We want to find the share of Mn replaced by Fe at which Mn3Co2Ni7 (P2/m) has a formation energy of -0.1152 eV/atom, give or take 0.0020 eV/atom. The runs use r2SCAN in VASP. The choice is limited to 0, 33.3, 66.7 and 100 %. Runs at other settings are not possible.

The first run, at 33.3 %, gives -0.1437 eV/atom. This is too low, and one run does not tell us which way to go, so a second run is made at 0 %. It gives -0.1607 eV/atom. A linear estimate from the last two runs puts the target near 89 %. We run at 100 %, the closest setting available, and get -0.1162 eV/atom. This meets the target of -0.1152 eV/atom within the tolerance, so no further runs are needed.